Here is how I searched 10 films that contain thallium for an ionisation energy of 5.32 eV, within 0.08 eV. The runs used PBEsol in GPAW, one candidate at a time. From earlier calculations, the candidates have the following band gaps.

```
candidate          crystal structure                    film  band gap (eV)
CsK3Tl2Br6(11-20)                  –  7 Å, Tl at the surface            3.3
AlTlSeS(11-20)                   R3m                   3.7 Å            1.7
RbTlO(100)                    P4/nmm                  10.2 Å            0.7
InTlTe2(101)                  I4/mcm                  10.8 Å            0.5
BaTlSiH(11-20)                  P3m1                   9.0 Å            0.4
TiTl2F6(11-20)                 P-3m1                  11.8 Å            3.7
CsTlICl(110)                    P4mm                  10.2 Å            2.7
Tl2FeGeTe4(100)                I-42m                   8.2 Å            0.3
RbTlTe(010)                     Pnma                  10.2 Å            1.3
InTlSe2(101)                  I4/mcm                  10.4 Å            1.2
```

I chose by band gap. In earlier results for films that contain thallium, crystals with a larger band gap mostly have a higher ionisation energy.

RbTlTe(010) came first, with a result of 3.81 eV. That is too low, so I picked a crystal with a larger band gap: CsTlICl(110), at 2.7 eV. It gave 4.88 eV. A linear estimate from the last two results points to a band gap near 3.3 eV. The closest remaining candidate is CsK3Tl2Br6(11-20) (3.3 eV). The result was 5.69 eV. I stopped the search after three runs. We were aiming at 5.32 eV, and the crystal did not turn up. From the results and the search rule, its band gap should be between 2.7 eV and 3.3 eV. There is no untried candidate in that range. The nearest result was for CsK3Tl2Br6(11-20), at 5.69 eV.